**The pressure needed for a given maximum atomic spin moment of MnFeNi6 (P4/mmm)**

For MnFeNi6 (P4/mmm), the question is which pressure gives a maximum atomic spin moment of 3.05 μB, with a tolerance of 0.01 μB. The runs use PBEsol in SIESTA. Calculations are available only at 0, 2.5, 5 and 10 GPa.

At 2.5 GPa, the first calculation gives 3.15 μB.

As the value exceeds the target and the direction is not yet known, the next run is at 10 GPa. It gives 3.05 μB. This meets the target of 3.05 μB within the tolerance, which ends the search.